# Which of the crystals that contain gallium meets a target mean nearest-neighbour distance

Here we search 12 crystals that contain gallium for a mean nearest-neighbour distance of 2.339 Å, to within 0.030 Å. Each candidate is calculated in turn with MACE-MPA-0, using MACE 0.3.16.

Already known for all candidates is the mean atomic mass, listed below.

| candidate | structure | mean atomic mass (u) |
|---|---|---|
| GaInB2N4 | Amm2 | 32.8 |
| AlGa5Sb3As3 | P3m1 | 80.5 |
| Ga2Se3 | C2/m | 75.3 |
| AlGa2In2Sb2As3 | Cm | 86.4 |
| Ga2O3 | R-3c | 37.5 |
| Sc2AlGaN4 | I-4 | 30.3 |
| AlGaIn2As2P2 | Pm | 67.3 |
| Al2Ga2CoAu | R-3m | 74.9 |
| GaInSbAs | Pmm2 | 95.3 |
| Ga6P5N | P31m | 48.9 |
| Ga2P3H3O9 | P6_3/m | 22.3 |
| GaN | NiAs type | 41.9 |

Among crystals that contain gallium, a higher mean atomic mass has mostly gone with a larger mean nearest-neighbour distance in earlier results. That is used here to pick candidates. We start with GaN. Its mean nearest-neighbour distance comes out at 2.132 Å. Below target. Next is Ga6P5N, chosen for its higher mean atomic mass (48.9 u), and it gives 2.216 Å. The last two results, taken on a straight line, suggest a mean atomic mass of roughly 59.1 u. Nearest to that among the rest is AlGaIn2As2P2 (67.3 u), giving 2.466 Å. The results so far, together with the search rule, narrow the wanted mean atomic mass to between 48.9 u and 67.3 u. Unfortunately, no candidate left to try falls there, so the search ends here. The closest value we saw was 2.216 Å, for Ga6P5N.